Which biaxial strain in the (001) plane puts the strain normal to the plane of Si2N2O (Cmc2_1) at −0.628 %, allowing 0.090 % either way? Runs with PET-OMat-S in UPET provide the answer. The calculations could be run only at -2.4, -1.2, +1.2 and +2.4 %.

A first run at +1.2 % returns −0.357 %. The value stands too high at this point. Because a crystal that is stretched in a plane usually gets thinner across it, the right move is clear. The search goes to +2.4 %. There it finds −0.819 %. The target of −0.628 % sits between two neighbouring settings, +1.2 % and +2.4 %. Both results stay outside the tolerance. So the search ends without a hit. The closest result belongs to +2.4 %: −0.819 %. A straight line between the two points meets the target at about +1.9 %.